Required pressure for a given maximum zone-centre phonon frequency without LO shift of WGe2 (I4/mmm)

I need the pressure at which WGe2 (I4/mmm) has a maximum zone-centre phonon frequency without LO shift of 272 cm⁻¹, with a tolerance of 1 cm⁻¹. To find it I ran PBEsol calculations in VASP 6.6.1 at several settings. The settings open to me are 0, 1.5, 3 and 4.5 GPa. Nothing in between can be run.

The first run, at 0 GPa, gives 269 cm⁻¹. I began at one end of the available settings. The value was too low, so the only settings left to try were on one side, and I continued with 1.5 GPa. It gave 272 cm⁻¹. That meets the target within tolerance. I ended the search after two runs.